### Crystals that contain rhodium screened by linear thermal expansion coefficient at 300 K

The aim was to find which of 10 crystals that contain rhodium had a linear thermal expansion coefficient at 300 K of 8.92 ×10⁻⁶/K, within 0.20 ×10⁻⁶/K. The linear thermal expansion coefficient at 300 K was calculated with PBEsol in Quantum ESPRESSO, one candidate at a time.

The following table gives the shear modulus of the candidates, as found in earlier calculations.

| candidate | structure | shear modulus (GPa) |
|---|---|---|
| Al3Rh | P-6m2 | 32.86 |
| Au3Rh | Cu3Au type | 33.37 |
| Be2AlRh3 | P-3m1 | 116.08 |
| AlRh | NiAs type | 75.29 |
| ZrRh3 | Cu3Au type | 124.37 |
| RhTe | NiAs type | 39.85 |
| NbRh | P4/mmm | 90.20 |
| VRh | P4/mmm | 109.05 |
| ScAlRh2 | P4/mmm | 84.61 |
| Al3RhRu2 | P-3m1 | 122.21 |

The choice of candidates followed earlier results for crystals that contain rhodium, in which a higher shear modulus mostly came with a smaller linear thermal expansion coefficient at 300 K.

Calculation began with ZrRh3, whose linear thermal expansion coefficient at 300 K came out at 8.16 ×10⁻⁶/K.

The value lay below the target. VRh, with a lower shear modulus of 109.05 GPa, was calculated next and gave 8.86 ×10⁻⁶/K.

The target was met by VRh, at 8.86 ×10⁻⁶/K, after two runs.